The candidates are 13 crystals of space group R-3m. The goal is a bulk modulus of 180 GPa, within 5 GPa. Each candidate is calculated separately with r2SCAN in the unnamed plane-wave code.

The table below gives the known volume per atom of each candidate. The values are taken from earlier calculations.

```
candidate    volume per atom (Å³)
Lu2C                         20.6
AlPd                         14.6
MgZnO2                        9.5
AlAg                         16.4
Ti3Co4Ag                     12.8
HfZn3Al3                     17.9
SiSn                         27.1
CoNi2IrSi8                   13.4
Ta2VB6                        8.7
CuBiO2                       17.2
K4BrCl3                      32.3
KBiO2                        17.4
La4ZrHf3O14                  14.3
```

For crystals of space group R-3m, earlier results show a trend. Where the volume per atom is larger, the bulk modulus is mostly lower. The choice of candidates follows this trend.

The search begins with KBiO2, which gives a bulk modulus of 76 GPa.

The value falls short of the target. A crystal with a smaller volume per atom is chosen next: Ta2VB6, at 8.7 Å³. It gives 306 GPa.

A straight line through the last two results puts the target at a volume per atom of about 13.5 Å³. Among the remaining candidates, CoNi2IrSi8 comes nearest, at 13.4 Å³. It gives 178 GPa.

This is the crystal the search was looking for. It was found after three runs.